Target: a bulk modulus of 191.33 GPa, within 4.00 GPa. Candidates: 9 crystals that contain yttrium. I calculate them one by one with PET-OMAD-S, in UPET.

From previous calculations, the candidates have the following formation energies:

```
candidate   structure  formation energy (eV/atom)
Y3ZrB8         P6/mmm                      -0.737
YHf2Nb           Pmm2                       0.213
Y3Mg3Ag2Hg       Amm2                      -0.193
YScAl2As4        R-3m                      -0.813
YSc6InN8         C2/m                      -1.744
YScIn2N4         R-3m                      -0.892
YScIn2N4         C2/m                      -0.896
YNbSi4           Amm2                      -0.586
Y2Al2SiGe        C2/m                      -0.700
```

Previous results for crystals that contain yttrium link formation energy and bulk modulus. Those with a higher formation energy mostly have a lower bulk modulus, and I choose on that basis.

The first calculation, for YScIn2N4 (C2/m), gives 173.02 GPa. Below target. The next choice is YSc6InN8, with a lower formation energy of -1.744 eV/atom, giving 192.20 GPa. So this is the one, and I stop here.